**Adjusting pressure to set the lattice parameter a of HgPbTeSe (R3m)**

For HgPbTeSe (R3m), the pressure giving a lattice parameter a of 4.3452 Å, within 0.0030 Å, was sought. The runs used r2SCAN in VASP 6.6.1. Runs were available for 0, 0.5, 1 and 1.5 GPa, and only for these.

Starting at 1.5 GPa, the calculation returned 4.3391 Å. The result up to this point was too low, and pressure usually shortens the lattice parameters. The search accordingly moved to 1 GPa, where the value was 4.3541 Å. For the target of 4.3452 Å, the search stopped at the neighbouring settings 1 GPa and 1.5 GPa, whose results lay on opposite sides of it and outside the tolerance. Of these, 1.5 GPa came closer, with 4.3391 Å. A straight-line estimate between the two gave about 1.30 GPa.